At which share of Si replaced by Sn does the distance to the site's neighbours of ZnSiO3 (R-3) reach 2.002 Å, within 0.003 Å? Calculations with rigid-ion Morse in LAMMPS 22 Jul 2025 answer this. Runs can be made at 0, 7.14, 12.5 and 25 % only.

The first run, at 7.14 %, gives 1.992 Å.

This lies below the target. To find the direction, a run at 0 % follows. It yields 1.840 Å.

The target lies in the other direction. The next run is made at 25 %. It gives 2.002 Å.

The value is within the tolerance of the target, so the search stopped.